Search over the share of O replaced by P for a target lattice parameter c in BeO (wurtzite)

The target is a lattice parameter c of 4.436 Å ± 0.010 Å for BeO (wurtzite). The share of O replaced by P is varied and each setting is evaluated with CHGNet 0.3.0 in the chgnet package. Calculations are available only at the following settings: 0, 2.78, 4.17 and 6.25 %.

An initial run at 6.25 % gives 4.534 Å.

An extreme setting was tried first. Its result was too high, which leaves only the settings on one side of it. Of these, 2.78 % is run next and gives 4.460 Å.

The last step moved toward the target but not far enough. The next run, at 0 %, gives 4.403 Å.

The search terminates with no qualifying setting. Between the neighbouring settings 0 % and 2.78 % the result crosses the target of 4.436 Å, but both values miss it by more than the tolerance. 2.78 % comes closest with 4.460 Å, and linear interpolation locates the target at roughly 1.6 %.